Biaxial strain in the (0001) plane required for a target mean nearest-neighbour distance in PbSbAsO6 (P312)

For PbSbAsO6 (P312), runs with PET-MAD-S 1.6 in UPET 0.3.1 were used to locate the biaxial strain in the (0001) plane that gives a mean nearest-neighbour distance of 1.9440 Å ± 0.0010 Å. The search is restricted to the computed settings, namely -1, 0, +1 and +2 %.

Starting at -1 %, the value obtained is 1.9408 Å.
As stretching a crystal usually moves its atoms apart, and the value obtained so far was too low, the search continued with 0 %. The result was 1.9480 Å.
Between the adjacent settings -1 % and 0 % the result passes 1.9440 Å, but neither setting gives a value within the tolerance. The best available is -1 %, which gives 1.9408 Å. Interpolating linearly between the two suggests that the target would be reached near -0.6 %.